Finding the thickness of a film with (001) faces at which In (bcc) reaches a target work function

Here the thickness of a film with (001) faces is varied until the work function of In (bcc) comes to 3.85 eV, allowing 0.01 eV either way. Each run is a PBE calculation in VASP. Runs can be set up at 5.7, 7.6, 9.5 and 11.4 Å, but not at any setting other than these.

I started at 5.7 Å, which gives 4.01 eV. At an end of the range, the first value was too high. There is nothing further out to try, so the search steps inward to 7.6 Å, where the value is 3.85 eV. This result is close enough to 3.85 eV, and the search ends after two runs.